# Which of the films that contain sulfur has the electron affinity we want

The question is which of 11 films that contain sulfur reaches an electron affinity of 3.43 eV, give or take 0.05 eV. Each candidate gets its own r2SCAN calculation in VASP. The structures themselves were relaxed beforehand with PBEsol. From earlier calculations we already know the band gap for every candidate. The table lists them.

```
candidate          crystal structure                    film  band gap (eV)
Pb2TeS(110)                   P4/mmm                   6.3 Å            1.1
CoSbS(100)                    Pmn2_1                   3.6 Å            0.3
AlAgSeS(010)                      Cc                   8.2 Å            2.2
Ca2ZrSnS6(010)                P2_1/c                  10.5 Å            1.2
SnPbSeS(11-20)                   R3m                   6.3 Å            0.4
Zn3CdHgS5(11-20)                 R3m                   3.9 Å            2.5
InTlS2(11-20)                   R-3m                   7.7 Å            1.3
Ge4SnTe2S3(11-20)                R3m                   8.1 Å            0.9
Sn2TeS(010)                       Cm                   4.3 Å            1.4
Y3P3S2O10(100)                     –  10 Å, S at the surface            3.3
Bi4Te3S3(010)                     Cm                   4.2 Å            1.6
```

Looking at earlier results for films that contain sulfur, we see that a larger band gap usually comes with a smaller electron affinity. That tells us where to look. The first candidate is Y3P3S2O10(100), which gives 2.46 eV. Since the result is below the target, we pick AlAgSeS(010) with its smaller band gap of 2.2 eV. That gives 3.74 eV. A straight line through the last two results puts the target at a band gap of about 2.5 eV. The closest remaining candidate is Zn3CdHgS5(11-20), at 2.5 eV, and it gives 3.69 eV. If you put the results so far next to the rule that guided the search, the window for band gap is 2.5 eV to 3.3 eV. That's where the crystal we're after should be. The trouble is that none of the remaining candidates lands there. Our nearest result is for Zn3CdHgS5(11-20): 3.69 eV.